Using PBEsol in VASP 6.6.1, we look for the share of La replaced by Lu at which the distance to the site's neighbours of La (P6_3/mmc) comes to 3.6461 Å, with a tolerance of 0.0060 Å. For this question, the available settings are 0, 2.78, 6.25 and 25 %, and we cannot compute any values in between.

We start at 2.78 % and obtain 3.6009 Å. The result falls short of the target. To find the direction, we need a second run, and at 6.25 % it gives 3.6003 Å.

Since the last step moves the result away from the target, we turn around and run at 0 %. It yields 3.6427 Å. This meets the target of 3.6461 Å within the tolerance, and the search finishes after three runs.